The task is to pick, from 12 crystals of space group P-6m2, the one whose density is 4.648 g/cm³ within 0.100 g/cm³. We work through the candidates one by one, using rVV10 in the unnamed code. Before starting, it helps to list what we already know: the mean atomic mass of every candidate.

| candidate | mean atomic mass (u) |
|---|---|
| NbSnS4 | 56.6 |
| NbRuS4 | 53.7 |
| GaN | 41.9 |
| ScAl2B3N6 | 17.9 |
| TiTeS | 69.2 |
| TaMnTe2Se2 | 108.2 |
| GaAgSeS | 72.2 |
| ReSbBr | 129.3 |
| MoTeSe | 100.8 |
| ZrNbTe2S2 | 83.9 |
| Ga2BrN | 58.3 |
| SiSnC2 | 42.7 |

Among crystals of space group P-6m2, earlier results show that the density is mostly higher when the mean atomic mass is higher. This guides our choice of candidate. Our first calculation is for SiSnC2, with a result of 3.945 g/cm³. To bring the value up toward the target, we try NbRuS4, with a higher mean atomic mass of 53.7 u. The result is 4.663 g/cm³. This lies within the tolerance, so the search ends with this crystal.